At which shear strain between [001] and [100] does WSi2 (I4/mmm) attain a mean nearest-neighbour distance of 2.57 Å, within 0.01 Å? MACE-MPA-0 calculations in MACE address this. We considered exclusively the values 0, +1.8, +3.6 and +5.4 %.

The first run, at 0 %, gives 2.62 Å. Starting from the outermost setting produced a result that was too high. This leaves one side of the range, and +3.6 % is tried next, giving 2.59 Å. A straight line through the last two runs reaches the target near +6.0 %. The nearest available setting, +5.4 %, gives 2.57 Å. This value is within the tolerance, and the search stops here after three runs.